For HfVCN (R3m), we searched for the biaxial strain in the (0001) plane that brings the volume per atom to 10.07 Å³, allowing a deviation of 0.01 Å³, using PBEsol as implemented in Quantum ESPRESSO 7.5. Runs are available at -1.5, -1, -0.5 and 0 % and at no other settings.

Our first calculation was done at 0 %. It yields 10.21 Å³. The value so far is too high. Since stretching a crystal usually gives it more volume, the next run moved to -0.5 %, which gave 10.14 Å³. A straight line through the last two runs reaches the target at about -1.00 %. The nearest available setting is -1 %, which gives 10.07 Å³. The result falls within the tolerance, so this setting is the one we keep.